Goal: a work function of 4.248 eV, within 0.030 eV, among 12 films that contain silicon. Method: PBEsol in the unnamed code, applied to one candidate after another.

The following table lists the mean nearest-neighbour distance of the candidates. All values come from earlier calculations.

```
candidate        crystal structure    film  mean nearest-neighbour distance (Å)
Co5Si3Ge2(101)              P4/mmm  10.8 Å                                2.312
Ti2Si3Ge(100)                   C2   4.2 Å                                2.460
LaMnSi2(001)                  Cmcm   8.0 Å                                2.510
Si3GeC(010)                     Cm   5.3 Å                                2.026
Pd2Si(10-10)                 P-62m  22.4 Å                                2.433
W2MoSi6(100)                  C2/m  11.7 Å                                2.548
HfTiSi2(100)                Pmn2_1   3.7 Å                                2.510
W2MoSi4Ge2(100)               Fmm2   4.6 Å                                2.544
NiSi(110)                     Pnma   7.0 Å                                2.205
CaZrCo4Si4(010)               C2/m   7.6 Å                                2.337
MoSi2(110)                  I4/mmm  13.5 Å                                2.550
CoNiSi4(11-20)                R-3m   7.5 Å                                2.298
```

Earlier results on films that contain silicon help here. Where the mean nearest-neighbour distance is larger, the work function is mostly smaller. The next candidate is chosen on this basis.

The first candidate is NiSi(110). Its work function comes out as 4.667 eV. Above the target, so we move to a larger mean nearest-neighbour distance. CaZrCo4Si4(010) (2.337 Å) yields 4.328 eV. The result is too high. Pd2Si(10-10) has a larger mean nearest-neighbour distance, namely 2.433 Å. It comes out at 4.820 eV. The result for Pd2Si(10-10) moved away from the target, against the rule of thumb. So the mean nearest-neighbour distance is not all that counts. The search continues. We are above the target. We pick a crystal with a larger mean nearest-neighbour distance. That is MoSi2(110), with 2.550 Å, and it gives 4.247 eV. The target was 4.248 eV. This crystal meets it, so the search stops here.